**Matching a target ionisation energy within sheets that contain bismuth**

Using HSE06+D3(BJ) in VASP, we calculate the ionisation energy of 8 sheets that contain bismuth one by one until one comes within 0.07 eV of 5.98 eV. Before these calculations, all structures were relaxed with PBE+D3(BJ).

For each candidate, the band gap is already known from earlier calculations:

```
candidate,form,band gap (eV)
BiI3,4 layers,3.053
Bi3SbTe6,2 layers,0.785
BiSbBr6,2 layers,3.150
BiSbS3,2 layers,1.068
Bi2Se2S,"parallel, Se over Bi",1.080
Bi2Te3,3 layers,0.761
Bi2S3,"parallel, S over S",1.560
BiSb3Te6,2 layers,0.660
```

For sheets that contain bismuth, earlier results suggest that the band gap and the ionisation energy tend to rise together: a larger band gap mostly means a higher ionisation energy. That guides which candidate to try.

Our first calculation is for Bi2S3. The result is 6.68 eV. The result is above the target, so we move to a smaller band gap and try Bi2Te3, at 0.761 eV. It gives 5.15 eV. A linear estimate based on the last two results lands at a band gap of about 1.194 eV. The nearest remaining candidate, Bi2Se2S (1.080 eV), gives 6.00 eV. The result falls inside the tolerance, so this crystal is the one we were after.